The task: find the biaxial strain in the (0001) plane at which ZnAl3GaCdO8 (R3m) has a strain normal to the plane of -0.52 %, within 0.10 %. We calculate with r2SCAN in the unnamed code. Runs are available at -1.5, -0.75, +0.75 and +1.5 % and at no other setting, so the answer must be one of these.

We begin at -0.75 %, which gives 0.48 %. The value so far is too high. Since a crystal that is stretched in a plane usually gets thinner across it, we move to +1.5 %, which gives -1.06 %. We fit a straight line to the last two runs and read off about +0.71 %. The run at +0.75 %, nearest to that, gives -0.55 %. The result matches -0.52 % within the tolerance, which ends the search.

All runs from the steps above appear below, listed in the order we made them.

```
strain (%),normal strain (%)
-0.75,0.48
1.5,-1.06
0.75,-0.55
```